Here we search among 16 crystals that contain boron for a minimum optical phonon frequency of 232.31 cm⁻¹. A result within 10.00 cm⁻¹ counts as a match. We calculate the candidates one after another with PBEsol in GPAW. Here are the candidates together with their volumes per atom, taken from earlier calculations.

```
candidate,structure,volume per atom (Å³)
VB,Cmcm,8.916
AlBSbAs,P3m1,20.406
TaB,Cmcm,11.126
CrB2,P6/mmm,7.419
InBSbN,P3m1,16.995
WB2,P6/mmm,8.681
Al2BSbAs2,I-4m2,21.450
B2BiAs,P-4m2,16.644
GaBSbAs,P3m1,19.429
MnB2,P6/mmm,7.395
Ta2B,CdI2 type,14.296
In2BP3,I-4m2,20.008
NbB,Cmcm,11.186
InBP2,P3m1,17.690
AlBBiAs,P3m1,20.133
AlBP2,P-4m2,15.736
```

Earlier calculations on crystals that contain boron show a trend that guides our choice: crystals of this kind with a larger volume per atom mostly have a lower minimum optical phonon frequency.

We start with VB, whose minimum optical phonon frequency comes out as 290.35 cm⁻¹. Since the value exceeds the target, the next candidate should have a larger volume per atom. The calculation for NbB, whose volume per atom is 11.186 Å³, gives 228.33 cm⁻¹. Because this result is within the tolerance, this crystal is the one we were looking for.